# Density of W4Si7Ge (Pm) as a function of biaxial strain in the (001) plane

The question addressed is at which biaxial strain in the (001) plane the density of W4Si7Ge (Pm) comes to 9.92 g/cm³, within 0.02 g/cm³. It is answered with MACE-MPA-0 calculations in MACE 0.3.16. Calculations can be carried out at -1.6, -0.8, 0, +0.8 and +1.6 % and at no other settings.

The initial calculation is performed at 0 % and yields 10.14 g/cm³. The value obtained so far is too high. Since stretching a crystal usually lowers its density, +1.6 % was run next, and 9.91 g/cm³ was obtained.

The tolerance is met, and the search is concluded after two runs. For exactly 9.92 g/cm³, interpolation between the runs indicates a setting of about +1.530 %.